Finding the biaxial strain in the (001) plane that gives AlNi (CsCl type) a chosen in-plane stress

This section determines the biaxial strain in the (001) plane that brings the in-plane stress of AlNi (CsCl type) to 2.4 GPa within 0.2 GPa. The calculations use PBEsol in GPAW 26.7.0. The calculations cover only the settings -1.5, -0.75, +0.75 and +1.5 %.

We start the search at +0.75 %, which gives 0.9 GPa. So far the value is too low. Given that more stretching needs more tensile stress, the search turns to +1.5 %, where the calculation yields 2.4 GPa. Here the result reaches the target of 2.4 GPa within the tolerance, and the search ends.